This search concerns HfTiN (Cmmm) and its density. The target is 9.41 g/cm³, with a tolerance of 0.03 g/cm³. The setting to vary is the biaxial strain in the (001) plane, and the runs use PBEsol in VASP. The available settings are limited to -1.5, 0, +1.5 and +3 %.

At 0 %, the first run gives 9.84 g/cm³.

The last value was too high. It is known that stretching a crystal usually lowers its density. We therefore try +3 %. With this setting the result is 9.41 g/cm³. The result falls inside the tolerance. The search is complete.